The aim is to find, among 8 crystals that contain cobalt, one with a maximum atomic spin moment of 1.75 μB, within a tolerance of 0.06 μB. The calculations use OFR2 in VASP and are done one candidate at a time. The atomic positions and cell shapes were taken from a prior relaxation with r2SCAN. We already have the density of states near the Fermi level of every candidate from earlier calculations. These values are:

```
candidate          DOS within 0.2 eV of the Fermi level (states/eV per atom)
Co2B (I4/mcm)                                                          0.816
CoCu7 (P-6m2)                                                          0.502
TaAlCo2 (Heusler)                                                      0.233
FeCo4Ni4 (I4/mmm)                                                      1.013
Co5Ni4 (I4/mmm)                                                        1.009
Co7W (Fm-3m)                                                           0.870
Fe7Co (Fm-3m)                                                          1.118
AlCo5Si4 (P4/mmm)                                                      0.383
```

In earlier results for crystals that contain cobalt, the maximum atomic spin moment was mostly larger when the density of states near the Fermi level was higher. The next candidate is chosen with this in mind.

1. Starting with FeCo4Ni4, we obtain 2.74 μB.
2. Since the result exceeds the target, the next choice is CoCu7, whose density of states near the Fermi level of 0.502 states/eV per atom is lower. It yields 1.45 μB.
3. Since the value falls short of the target, Co2B was taken next because of its higher density of states near the Fermi level of 0.816 states/eV per atom. The result is 1.17 μB.
4. With Co2B the value moved the wrong way, despite its density of states near the Fermi level. Other factors matter too, and the search goes on. Since the value falls short of the target, Co5Ni4 was taken next because of its higher density of states near the Fermi level of 1.009 states/eV per atom. The result is 1.74 μB.

That is within tolerance: Co5Ni4 gives 1.74 μB. The search is finished after four runs.